At what thickness of a film with (100) faces does the band gap of SnO2 (P4_2/mnm) reach 1.40 eV, to within 0.02 eV? We answer this with calculations using LDA in GPAW. The atomic positions and cell shapes come from an earlier relaxation with PBEsol. We can carry out runs at 4.8, 7.2, 9.5 and 11.9 Å and at no other settings.

At 11.9 Å, the starting point, the result is 1.25 eV. Starting at an end of the range gave a value that was too low. That leaves a single direction to search in, and the next choice is 7.2 Å. It yields 1.50 eV. With the target between the values at 7.2 Å and 11.9 Å, the next setting is 9.5 Å. There we find 1.39 eV. This meets the tolerance, and no further runs are needed.